For 10 crystals of space group C2/m, the minimum direct gap is computed one by one with PBEsol using Quantum ESPRESSO, until a value of 4.0 eV within 0.1 eV is found. For each candidate, the formation energy from earlier calculations is given in the table below.

| candidate | formation energy (eV/atom) |
|---|---|
| Na5Br2Cl3 | -1.775 |
| Ba2CaB2O6 | -2.941 |
| Al2Ga2SiO8 | -2.570 |
| Sc2Ga2SiO8 | -2.744 |
| Y2ScAlN4 | -1.632 |
| ZnSn2O3 | -1.285 |
| K2BiSbS4 | -0.784 |
| BaSi2O5 | -2.785 |
| Al3Cu2AgO6 | -2.080 |
| NaCu3S2 | -0.437 |

Earlier results for crystals of space group C2/m show that a higher formation energy mostly goes with a smaller minimum direct gap. This is used to guide the choice of candidates.

The first candidate is Al3Cu2AgO6, and its minimum direct gap comes out as 2.2 eV. The value falls short of the target. Next, Ba2CaB2O6 is chosen for its lower formation energy (-2.941 eV/atom), and 4.2 eV is obtained. A straight line through the last two results puts the target at a formation energy of about -2.855 eV/atom. Of the remaining candidates, BaSi2O5 comes nearest (-2.785 eV/atom) and gives 4.0 eV. The crystal sought is BaSi2O5, with a value of 4.0 eV.